Goal: find the pressure at which the lattice parameter a of PH20C20S12O4F6 (P-1) reaches 5.42 Å, within 0.03 Å. We run rVV10 calculations in the unnamed code. The setup allows runs at 0, 1.5, 3 and 6 GPa and at no other settings.

We start at 0 GPa and get 5.66 Å.
The current value is too high. Because pressure usually shortens the lattice parameters, the search continues with 1.5 GPa and gets 5.43 Å.
The value is close enough to 5.42 Å, so the search closes after two runs.